# Finding the pressure that gives Si4GeC5 (Cm) its target lattice parameter c

The question for Si4GeC5 (Cm) is at which pressure its lattice parameter c reaches 7.7169 Å, within 0.0070 Å. We answer it with GFN1-xTB calculations in tblite. For this study, runs are limited to 0, 4, 8 and 12 GPa, with nothing in between.

Our first run is at 0 GPa. It comes out at 7.8107 Å. So far the result is too high. We know that pressure usually shortens the lattice parameters, so that points to 4 GPa as the next setting. It gives 7.7601 Å.

A linear estimate from the last two points puts the target near 7.4 GPa, so we run the closest setting, 8 GPa, and get 7.7134 Å. Close enough to the target of 7.7169 Å, so we are done after three runs.

For reference, here are all the runs described above, in the order they were made:

| pressure (GPa) | c (Å) |
|---|---|
| 0 | 7.8107 |
| 4 | 7.7601 |
| 8 | 7.7134 |